We want to find the share of S replaced by Se at which Li2S (antifluorite) attains a transverse speed of sound of 3.156 km/s, to within 0.070 km/s. This is done with a series of calculations using PET-OMAD-S in UPET. A run is possible at each of 0, 25, 50, 75 and 100 %, and these are the only settings we can use.

We begin at 25 %, where the calculation yields 3.814 km/s.

The value so far lies above the target. Since one run cannot show the direction to go, we try 50 % next and obtain 3.440 km/s.

Drawing a straight line through the two latest results, we expect the target near 69 %. We therefore run at 75 %, the closest setting available, and obtain 3.116 km/s.

With this result inside the tolerance, the search stops, having taken three runs in total.

All of the calculations mentioned above appear in the table below, listed in the order in which they were run.

```
share replaced (%)	transverse speed of sound (km/s)
25	3.814
50	3.440
75	3.116
```